# Finding the biaxial strain in the (001) plane that gives Ta10SiGe5 (Fmm2) a target density

The task is to find the biaxial strain in the (001) plane at which Ta10SiGe5 (Fmm2) has a density of 13.7 g/cm³, to within 0.1 g/cm³. The density is calculated with PBEsol in VASP 6.6.1. We are restricted to runs at -1.2, 0, +1.2 and +2.4 %.

Starting at 0 %, we obtain 14.1 g/cm³. The value so far is too high. Since stretching a crystal usually lowers its density, the next setting to try is +1.2 %, which gives 13.9 g/cm³. From a straight line through the two latest points, the target should be near +2.4 %. At +2.4 %, the nearest possible setting, we get 13.7 g/cm³. This meets the target of 13.7 g/cm³ within the tolerance, and the search ends.